**TiVMnCo (P4mm): finding the biaxial strain in the (001) plane that gives a target mean nearest-neighbour distance**

At which biaxial strain in the (001) plane does the mean nearest-neighbour distance of TiVMnCo (P4mm) come to 2.518 Å, within 0.001 Å? We answered this with PBE calculations in VASP. Only -0.75, 0, +0.75 and +1.5 % are available as settings for the runs.

The first run, at 0 %, gives 2.509 Å. The current result is too low. Because stretching a crystal usually moves its atoms apart, the search moved to +1.5 %, which gave 2.526 Å. From a straight line through the last two results, the target lies at about +0.79 %. At +0.75 %, the closest setting, the value is 2.518 Å. This lies within the tolerance, which ends the search after three runs.

All runs described above are collected in the following table, in order.

```
strain (%)	mean nearest-neighbour distance (Å)
0	2.509
1.5	2.526
0.75	2.518
```